Question: what pressure gives Ag2Pd (Immm) a Fermi velocity of 10.273 ×10⁵ m/s, within 0.020 ×10⁵ m/s? Runs at several settings with PBE in VASP answer it. The available settings are 0, 3, 6 and 9 GPa. Runs at other values are not possible.

We start at 0 GPa and obtain 9.960 ×10⁵ m/s. First run: extreme setting, value too low. Only the settings on one side remain, so 3 GPa comes next. Result: 10.095 ×10⁵ m/s. The linear estimate from the last two runs is about 7.0 GPa. The nearest setting that can be used is 6 GPa. It gives 10.211 ×10⁵ m/s. From the last two results, a straight line meets the target at roughly 7.6 GPa. The run at 9 GPa, the closest available, gives 10.312 ×10⁵ m/s. No available setting meets the tolerance. The target 10.273 ×10⁵ m/s falls between the results of the neighbouring settings 6 GPa and 9 GPa. Of these, 9 GPa comes closest, at 10.312 ×10⁵ m/s. Drawing a straight line between the two results, the target would be reached at about 7.8 GPa.